Out of 11 sheets that contain germanium, the search looks for one with a band gap of 0.913 eV ± 0.100 eV. Each candidate is calculated in turn with r2SCAN in the unnamed code. Each candidate's mean nearest-neighbour distance has already been calculated. The values are given in the table below.

| candidate | mean nearest-neighbour distance (Å) |
|---|---|
| ZnGeSn2O4 | 2.00 |
| HfTiGe2Te8 | 2.71 |
| ZnGeSe3 | 2.50 |
| HgGeSe3 | 2.64 |
| MgGe3Sn2O6 | 2.05 |
| CdGeSe3 | 2.63 |
| Ge3BiSb5Te12 | 2.98 |
| GeBiSbTe4 | 2.99 |
| GePbS2 | 2.49 |
| PtGe2Se3S3 | 2.43 |
| GeS | 2.34 |

The choice of candidate is guided by earlier results for sheets that contain germanium: where the mean nearest-neighbour distance is larger, the band gap is mostly smaller. The first calculation, for HfTiGe2Te8, yields 0.792 eV. Since the result is below target, CdGeSe3 is chosen for its smaller mean nearest-neighbour distance of 2.63 Å. It gives 0.000 eV. The result for CdGeSe3 does not follow the rule of thumb and lies further from the target. The mean nearest-neighbour distance alone is thus an incomplete guide. Since the result is below target, GeS is chosen for its smaller mean nearest-neighbour distance of 2.34 Å. It gives 1.597 eV. A linear estimate from the last two results places the target near a mean nearest-neighbour distance of 2.46 Å. The closest remaining candidate is PtGe2Se3S3, at 2.43 Å, which yields 0.845 eV. The search therefore ends with this crystal, having required four runs in total.